For a set of 13 copper-doped crystals, the task is to find one with a maximum gap near the Fermi level of 2.7 eV, within 0.1 eV. Candidates are calculated one by one with LDA in VASP. Earlier calculations provide the change in volume per atom of each candidate, as listed below.

```json
[
  {"candidate": "Mg2SiGeO6", "crystal structure": "R3", "defect": "Cu-doped, cell of 40 atoms", "change in volume (%)": 0.068},
  {"candidate": "MgZnO2", "crystal structure": "R-3m", "defect": "Cu-doped, cell of 28 atoms", "change in volume (%)": -0.272},
  {"candidate": "MgZn2O3", "crystal structure": "Cm", "defect": "Cu-doped, cell of 36 atoms", "change in volume (%)": -0.190},
  {"candidate": "Mg2Zn3O5", "crystal structure": "Cm", "defect": "Cu-doped, cell of 30 atoms", "change in volume (%)": -0.193},
  {"candidate": "MgO", "crystal structure": "P4_2/mnm", "defect": "Cu-doped, cell of 32 atoms", "change in volume (%)": -0.104},
  {"candidate": "Mg3Zn2O5", "crystal structure": "C2/m", "defect": "Cu-doped, cell of 30 atoms", "change in volume (%)": -0.281},
  {"candidate": "K2PtS2", "crystal structure": "Immm", "defect": "Cu-doped, cell of 35 atoms", "change in volume (%)": -0.367},
  {"candidate": "MgGeN2", "crystal structure": "Pna2_1", "defect": "Cu-doped, cell of 32 atoms", "change in volume (%)": -0.738},
  {"candidate": "ZnCdSn2O6", "crystal structure": "R3", "defect": "Cu-doped, cell of 40 atoms", "change in volume (%)": -1.584},
  {"candidate": "BaCdAsF", "crystal structure": "P4/nmm", "defect": "Cu-doped, cell of 32 atoms", "change in volume (%)": -1.482},
  {"candidate": "ZnCd3S4", "crystal structure": "P-43m", "defect": "Cu-doped, cell of 32 atoms", "change in volume (%)": -2.412},
  {"candidate": "MgSnSeS", "crystal structure": "R3m", "defect": "Cu-doped, cell of 28 atoms", "change in volume (%)": -1.414},
  {"candidate": "Cd6TeSe5", "crystal structure": "R3", "defect": "Cu-doped, cell of 24 atoms", "change in volume (%)": -2.841}
]
```

Earlier results for copper-doped crystals show that those with a larger change in volume per atom mostly have a larger maximum gap near the Fermi level. This was used to guide the choice of the next candidate.

For the first candidate, Cu-doped Cd6TeSe5, the result is 0.3 eV. The result is below the target, so we choose a crystal with a larger change in volume per atom, namely Cu-doped K2PtS2 (-0.367 %). It gives 0.8 eV. Too low, so a crystal with a larger change in volume per atom is tried: Cu-doped Mg2SiGeO6, at 0.068 %, which gives 3.3 eV. A straight line through the last two results puts the target at a change in volume per atom of about -0.036 %. Of the remaining candidates, Cu-doped MgO comes nearest (-0.104 %), and it gives 2.0 eV. To reach the target of 2.7 eV, the search rule and the values obtained so far call for a change in volume per atom in the range -0.104 % to 0.068 %. The untried candidates all lie outside this range, and for this reason no further runs were made. The best result remains that of Cu-doped Mg2SiGeO6, 3.3 eV.